Control of volume per atom in ZrHf3O8 (P-4m2) by biaxial strain in the (001) plane

For ZrHf3O8 (P-4m2), the biaxial strain in the (001) plane is sought at which the volume per atom equals 11.503 Å³ to within 0.040 Å³. Each run uses PBE in VASP. Calculations are available only at -2.4, -1.2, 0, +1.2 and +2.4 %.

At -2.4 %, the first run yields 10.896 Å³.
The value so far is too low. Since stretching a crystal usually gives it more volume, the next setting is 0 %, which gives 11.303 Å³.
A straight line through the last two runs reaches the target at about +1.2 %. The nearest available setting is +1.2 %, which gives 11.525 Å³.
The target value 11.503 Å³ is reached within the tolerance, which ends the search.

The complete sequence of runs described above is given in the following table.

```json
[
  {"strain (%)": -2.4, "volume per atom (Å³)": 10.896},
  {"strain (%)": 0, "volume per atom (Å³)": 11.303},
  {"strain (%)": 1.2, "volume per atom (Å³)": 11.525}
]
```